Which biaxial strain in the (11-20) plane gives Hf3Mo3Sn2 (R32) the wanted density

At which biaxial strain in the (11-20) plane does Hf3Mo3Sn2 (R32) have a density of 11.764 g/cm³, within 0.020 g/cm³? The calculations below, done with SevenNet-l3i5 in SevenNet, answer this. The available settings for runs are -2.4, -1.2, 0, +1.2 and +2.4 %, and no others.

Run one, at 0 %: 11.642 g/cm³. The value so far is too low. Since stretching a crystal usually lowers its density, the next run was -2.4 %, which gave 11.887 g/cm³. A straight line through the last two runs reaches the target at about -1.2 %. The nearest available setting is -1.2 %, which gives 11.762 g/cm³. That is close enough to 11.764 g/cm³, so no further runs are needed.